At which pressure does the volume per atom of Pb5SeS4 (I4/mmm) reach 25.339 Å³, within 0.100 Å³? r2SCAN calculations in VASP answer this. The entries for this crystal cover 0, 1.5, 3, 4.5 and 6 GPa and no other settings.

The search begins at 0 GPa with a result of 27.010 Å³.

The value so far is too high. Since pressure lowers the volume per atom, the next run uses 1.5 GPa, which gives 26.367 Å³.

By linear estimate from the last two runs, the target lies near 3.9 GPa. The run at 4.5 GPa, the closest setting available, gives 25.281 Å³.

The result meets the target of 25.339 Å³ within the tolerance. The search is complete.